## Selection from crystals of space group R3 on the basis of effective hole mass

We require a crystal, from 12 crystals of space group R3, whose effective hole mass is 1.387 mₑ (tolerance 0.070 mₑ). Each candidate is calculated in turn with VASP at the mBJ level. The crystal structures were relaxed beforehand with PBEsol. The table below lists the minimum direct gap of every candidate, as obtained in earlier calculations.

```
candidate  minimum direct gap (eV)
LiTaNbHO6                     4.07
CsCdP3O6                      5.30
AlFe2SbO6                     0.61
MgCdSn2O6                     3.71
ScGa3O6                       5.57
ZnSi2GeO6                     5.40
ScAl2BiO6                     3.85
TiZn2GeO6                     3.62
Mg2SiGeO6                     6.76
YScBi2O6                      3.43
Ga2InSb3                      0.33
Mg2TiSnO6                     4.44
```

Past results for crystals of space group R3 suggest that a larger minimum direct gap mostly means a larger effective hole mass, and this is used to guide the search.

1. We began with MgCdSn2O6, which gives 2.529 mₑ.
2. Being too high, this points towards a smaller minimum direct gap. The candidate AlFe2SbO6, with a minimum direct gap of 0.61 eV, gives 1.349 mₑ.

This crystal fits the target, and the search stops here.